Here the aim was a formation energy of -0.93 eV/atom, within 0.10 eV/atom, among 14 crystals of three elements. Each candidate was calculated in turn at the WC level in SIESTA 5.4.2. Values of the mean nearest-neighbour distance from earlier calculations are available for all candidates and are collected in the table below.

```
candidate  structure  mean nearest-neighbour distance (Å)
ZrTiSi2         Pmmm                               2.6978
NaAgCl2          R3m                               2.5933
Al2CoAg       P4/mmm                               2.5537
CoAuSn8         C222                               2.7052
CuAuSn2         Pnnm                               2.6822
La5ScO9           R3                               2.2712
Ta5Nb3N8        Amm2                               2.1968
ScIn5N6         P31m                               2.1393
BaAg2Se2      I4/mmm                               2.8950
NaLiS2      P6_3/mmc                               2.4524
CuAgSn2         Pnnm                               2.6816
TaTlF8          Amm2                               2.0027
Mg2CuAg3        R-3m                               2.7405
In2SbP         P-4m2                               2.6587
```

For crystals of three elements, earlier results indicate that the formation energy is mostly higher where the mean nearest-neighbour distance is larger. This served as a guide in the search.

The first candidate, CoAuSn8, gives a formation energy of -0.10 eV/atom. Next, NaLiS2 was chosen for its smaller mean nearest-neighbour distance of 2.4524 Å, since the previous value was too high. It yields -0.98 eV/atom. The search among crystals stopped here, with the sought crystal identified after two runs.